### Matching a set volume per atom for Cu2HgSnSe4 (I-42m) by varying the strain along [001] under uniaxial stress

Runs with PBEsol in Quantum ESPRESSO are used to determine the strain along [001] under uniaxial stress at which Cu2HgSnSe4 (I-42m) has a volume per atom of 24.222 Å³, within 0.010 Å³. Results can only be obtained for 0, +1.5, +3 and +4.5 %.

Starting at 0 %, the result is 24.184 Å³. At this stage the result is too low. It is known that stretching a crystal usually gives it more volume, so the search moved to +3 %, which gave 24.322 Å³. A straight line through the last two runs reaches the target at about +0.8 %. The nearest available setting is +1.5 %, which gives 24.216 Å³. This lies within the tolerance, so the search ends here.